### Selecting a crystal from crystals that contain boron by its effective electron mass

This part of the report searches 11 crystals that contain boron for one with an effective electron mass of 0.27 mₑ, within 0.01 mₑ, and the effective electron mass of each candidate is calculated in turn with rSCAN in GPAW. Earlier calculations provide the band gap of all the candidates, and these values are collected in the following table.

```
candidate        band gap (eV)
BP (wurtzite)             1.20
GaBSbP (P3m1)             0.86
InBSbP (P3m1)             0.44
BN (wurtzite)             5.75
B2SbP (P-4m2)             0.71
AlGa2BN4 (Pm)             2.95
SrAl2B2S7 (R32)           2.79
AlB2As3 (I-4m2)           0.89
B3AsP2 (P3m1)             1.27
SrAl2B2O7 (R32)           5.26
B3Sb2As (P3m1)            0.87
```

For crystals that contain boron, earlier results indicate that a larger band gap usually goes together with a larger effective electron mass. This helped in deciding which candidate to try.

1. I started with B3AsP2, and its effective electron mass comes out as 0.30 mₑ.
2. As this is too high, a crystal with a smaller band gap was needed, so AlB2As3 (band gap of 0.89 eV) came next and gave 0.34 mₑ.
3. Contrary to the rule of thumb, the result for AlB2As3 went away from the target, showing that the band gap is not all that counts, and so the search carries on. Because the last result is too high, B2SbP was taken next, as its band gap of 0.71 eV is smaller, and the calculation gives 0.31 mₑ.
4. This is too high, so the next candidate should have a smaller band gap: InBSbP, with a band gap of 0.44 eV, which gives 0.27 mₑ.

This meets the target of 0.27 mₑ within the tolerance, so the search ends with this crystal after four runs.